The aim is to find the biaxial strain in the (001) plane at which AlGa2As3 (Imm2) has a strain normal to the plane of -2.2 %, within 0.2 %. The strain normal to the plane is calculated with PBEsol+D3(BJ) in GPAW. The settings at which a run can be performed are -2, -1, +1 and +2 %, and no intermediate values are available.

Starting point: -1 %, with a result of 1.0 %. So far the result is too high. It is known that a crystal that is stretched in a plane usually gets thinner across it. The next setting is therefore +2 %, and it yields -2.1 %. This meets the target of -2.2 % within the tolerance, and the search is complete after two runs.